# Ta3NbO10 (Pmm2): the biaxial strain in the (100) plane required for a specified volume per atom

To locate the biaxial strain in the (100) plane giving a volume per atom of 12.996 Å³ (within 0.040 Å³) for Ta3NbO10 (Pmm2), a series of PBE calculations was run in VASP. The grid of settings comprised -1, 0, +1 and +2 % only.

The first run, at 0 %, gave 12.747 Å³. The value obtained so far was too low. Since stretching a crystal usually gives it more volume, the next run used +1 %, which gave 12.980 Å³. The result met the target of 12.996 Å³ within the tolerance, so no further runs were made.